# Search among crystals that contain sulfur for a target band gap

This page records a search among 11 crystals that contain sulfur for a band gap of 4.6 eV, within 0.1 eV. Each candidate is calculated in turn with HSE06@PBE in GPAW. The calculations were done on structures that had previously been relaxed with r2SCAN.

The candidates are listed with their known mean atomic mass.

<table>
<tr><th>candidate</th><th>mean atomic mass (u)</th></tr>
<tr><td>Mg4Se3S (P-6m2)</td><td>45.77</td></tr>
<tr><td>AgSbS2 (C2/c)</td><td>73.44</td></tr>
<tr><td>Cd4TeSeS2 (Amm2)</td><td>90.04</td></tr>
<tr><td>LiHS (Ama2)</td><td>13.34</td></tr>
<tr><td>AlAgTeS (Cc)</td><td>73.63</td></tr>
<tr><td>MgCd5SeS5 (Cm)</td><td>68.80</td></tr>
<tr><td>Rb4B4Se9S3 (P1)</td><td>59.60</td></tr>
<tr><td>Cd6TeS5 (C2)</td><td>80.20</td></tr>
<tr><td>Cd6TeSe2S3 (Cm)</td><td>88.02</td></tr>
<tr><td>Sr2SeS (P4/mmm)</td><td>71.57</td></tr>
<tr><td>BaCSNCl (P2_1/m)</td><td>46.17</td></tr>
</table>

Previous calculations on crystals that contain sulfur mostly show a smaller band gap for those with a higher mean atomic mass. The search was guided accordingly.

AlAgTeS is calculated first, and its band gap comes out as 2.4 eV. Too low a value is found, so the search moves to a lower mean atomic mass. For Mg4Se3S, with 45.77 u, 3.2 eV is obtained. With the result below the target, LiHS is calculated next, as its mean atomic mass of 13.34 u is lower. This yields 4.6 eV. This crystal is therefore the one that was sought, and the search ends after three runs.